Which of 11 crystals that contain gallium has a band gap of 1.05 eV, to within 0.04 eV? Calculations with vdW-DF-cx in SIESTA 5.4.2, one candidate at a time, answer this. Structures were not relaxed in these runs but taken from a prior relaxation with PBEsol. The following table lists the candidates together with their mean atomic mass, known beforehand.

| candidate | mean atomic mass (u) |
|---|---|
| Ti2GaCuSe6 (R3) | 70.3 |
| Sr2GaSbO6 (P4/mcc) | 46.3 |
| AlGa3O6 (R3) | 33.2 |
| Ga3AsPN (Cm) | 54.8 |
| AlGa2In3P6 (P31m) | 58.1 |
| AlGaIn2SbAs3 (Pmm2) | 84.1 |
| GaFe2Sb (Pmn2_1) | 75.8 |
| Ga2AsP (R3m) | 61.3 |
| GaSbP2 (P3m1) | 63.4 |
| YSc2GaN4 (C2/m) | 38.1 |
| Ga4InSb4P (R3m) | 91.2 |

Among crystals that contain gallium, a higher mean atomic mass has mostly gone with a smaller band gap in earlier results. We use this to choose the next candidate.

The search begins with Ga4InSb4P, giving 0.00 eV.

Too low, then, so we look for a lower mean atomic mass and pick GaFe2Sb (75.8 u). The result is 0.00 eV.

This is below the target, so we move to a crystal with a lower mean atomic mass, namely Ga3AsPN (54.8 u), which gives 0.00 eV.

Since the value is too low, a crystal with a lower mean atomic mass comes next. That is AlGa3O6, at 33.2 u, and it yields 3.29 eV.

The linear estimate from the last two results is a mean atomic mass of about 47.9 u. The closest remaining candidate is Sr2GaSbO6, at 46.3 u, which gives 1.07 eV.

That matches the target of 1.05 eV, and the search stops after five runs.